The aim is to identify one of 10 hafnium-doped crystals that contain oxygen with a change in volume per atom of 0.81 %, accurate to 0.06 %, and PBEsol calculations in VASP are carried out candidate by candidate. As a starting point, the distance to the site's neighbours of every candidate is available from earlier calculations, and these values are given in the following table.

| candidate | crystal structure | defect | mean distance to neighbours (Å) |
|---|---|---|---|
| LiNbO3 | R-3 | Hf-doped, cell of 40 atoms | 2.07 |
| ZrWCO | R3m | Hf-doped, cell of 28 atoms | 2.20 |
| LaYNb2O8 | C2 | Hf-doped, cell of 24 atoms | 2.00 |
| TaAlO4 | Cmmm | Hf-doped, cell of 24 atoms | 2.05 |
| NbAlO4 | C2/m | Hf-doped, cell of 36 atoms | 2.06 |
| NbPO5 | P4/nmm | Hf-doped, cell of 28 atoms | 2.02 |
| Sc2TaNbO8 | P2 | Hf-doped, cell of 24 atoms | 2.08 |
| IrO2 | rutile | Hf-doped, cell of 24 atoms | 2.04 |
| BaZrO3 | cubic perovskite | Hf-doped, cell of 40 atoms | 2.08 |
| LiBiO3 | R3c | Hf-doped, cell of 40 atoms | 2.07 |

For hafnium-doped crystals that contain oxygen, earlier results show that the distance to the site's neighbours and the change in volume per atom mostly move in opposite directions, with a larger distance to the site's neighbours usually coinciding with a smaller change in volume per atom, and the search made use of this. Hf-doped Sc2TaNbO8 is taken as the first candidate and yields 0.65 %. Because the last value is too low, Hf-doped LiNbO3 is chosen next for its smaller distance to the site's neighbours of 2.07 Å, yielding 0.80 %. This crystal is therefore the one that was sought, and the search ended there.